# Controlling the volume per atom of Fe4Co (Fmmm) with the strain along [010] under uniaxial stress: a worked exercise

The volume per atom of Fe4Co (Fmmm) depends on the strain along [010] under uniaxial stress. We look for the strain along [010] under uniaxial stress at which it equals 11.72 Å³, within 0.01 Å³. All runs use MACE-MPA-0 in MACE 0.3.16. The calculations are limited to the settings -2, -1, 0, +1 and +2 %.

The first run is at +1 %. It gives 11.82 Å³. We have a value that is too high. It is known that stretching a crystal usually gives it more volume. That points the search toward -1 %. With -1 % we obtain 11.72 Å³. The tolerance is met. The search took two runs.